Using PBE in Quantum ESPRESSO, I calculate the formation energy of one candidate at a time until one of 12 crystals that contain tin reaches -0.4046 eV/atom, within 0.0900 eV/atom.

The table shows the volume per atom of the candidates, taken from earlier calculations.

| candidate | volume per atom (Å³) |
|---|---|
| Ni3Ag3Au2Sn4 (P2/m) | 18.280 |
| SrTi2SnO6 (Amm2) | 13.857 |
| ZrSnPb2O6 (Cm) | 14.698 |
| ZrHfTiNi3Sn3 (Cm) | 18.762 |
| HfCd2SnO6 (P4/mmm) | 13.559 |
| TiSi2SnO8 (Pmmm) | 9.862 |
| Cd2CuSnO4 (Pmm2) | 15.094 |
| Ba2NbSnO6 (Pmm2) | 14.992 |
| ZnPt6Sn (P4/mmm) | 15.894 |
| GeSn2S3 (P-3m1) | 23.334 |
| SnPb3O (Pm-3m) | 26.358 |
| Li2Ag2Sn2Sb3As (Fmm2) | 27.120 |

For crystals that contain tin, earlier results suggest that the formation energy is mostly higher where the volume per atom is larger. I let this guide the search.

For Li2Ag2Sn2Sb3As, the first crystal I calculate, the result is -0.1606 eV/atom. Too high, so the next candidate should have a smaller volume per atom. I pick SnPb3O, with 26.358 Å³, which gives -0.2929 eV/atom. That is too high, so I turn to a crystal with a smaller volume per atom: GeSn2S3, whose volume per atom is 23.334 Å³. It gives -0.3397 eV/atom. This crystal meets the requirement, so no further candidates need to be checked.